You want to know what share of Ga replaced by In brings the density of Al4Ga3As6P (Cm) to 4.269 g/cm³, give or take 0.010 g/cm³. I find out with PBE in VASP 6.6.1. I can run the calculations at 0, 33.3, 66.7 and 100 % and at no other settings.

I start at 33.3 % and get 4.172 g/cm³.

That is too low, and one run does not tell me which way to go, so I make a second run at 0 %. It gives 4.077 g/cm³.

A straight line through the last two runs reaches the target at about 67 %. The nearest setting available is 66.7 %, and it gives 4.263 g/cm³.

This lies within the tolerance, so I stop the search.